**How the minimum direct gap of InAgMo2O8 (I-4) responds to pressure**

The target is a minimum direct gap of 0.83 eV for InAgMo2O8 (I-4), with a tolerance of 0.01 eV. The setting varied is the pressure. Each run uses PBE in VASP. Only the settings 0, 5, 10, 15 and 20 GPa were available for the runs.

At 0 GPa, the calculation yields 0.86 eV.

Since the first setting lies at one end of the range, a result that is too high leaves only one side open. The search moves to 5 GPa. This run gives 0.83 eV. This value meets the target of 0.83 eV within the tolerance. The search is complete.